## Crystals of space group P-4m2 screened for a given Debye temperature

This search went through 9 crystals of space group P-4m2 to find one with a Debye temperature of 305.8 K, within 10.0 K, with the Debye temperature obtained for each candidate in turn from PET-OMat-S calculations in UPET.

The volume per atom of each candidate was already known from earlier calculations and is listed below.

```
candidate	volume per atom (Å³)
SiGeSn2	29.0
Si3Ge	21.1
Si7C	17.6
MgZnTe2	32.0
Ba2Mg4Pb3Sb	31.0
TiSnS4	22.3
Zr2SiGeS2	17.5
TiV3W8	17.0
AlGa2InSb4	31.6
```

Earlier results for crystals of space group P-4m2 showed that those with a larger volume per atom mostly had a lower Debye temperature, and this guided the choice of candidates. The first candidate was AlGa2InSb4, whose Debye temperature came out at 228.7 K. Because the last result was too low, SiGeSn2, with a smaller volume per atom of 29.0 Å³, was calculated next and gave 271.7 K. The result was below the target, and we moved to a smaller volume per atom with TiSnS4 (22.3 Å³), which gave 308.5 K. With this result close enough to 305.8 K, the search among the crystals was complete.